For BP (zinc blende), the question is which pressure gives a band gap of 0.979 eV, with a tolerance of 0.007 eV. The runs use PBEsol in FLEUR. Calculations are available only at 0, 5, 10 and 20 GPa.

Starting at 0 GPa, the result is 1.118 eV.

The search began at the end of the range of settings, where the result came out too high. This leaves settings on one side only. With 10 GPa the calculation gives 1.043 eV.

A straight line through the last two runs reaches the target at about 18.5 GPa. The nearest available setting is 20 GPa, which gives 0.978 eV.

This meets the target of 0.979 eV within the tolerance, which ends the search.

The following table gives every run mentioned above, listed in the order they were made.

| pressure (GPa) | band gap (eV) |
|---|---|
| 0 | 1.118 |
| 10 | 1.043 |
| 20 | 0.978 |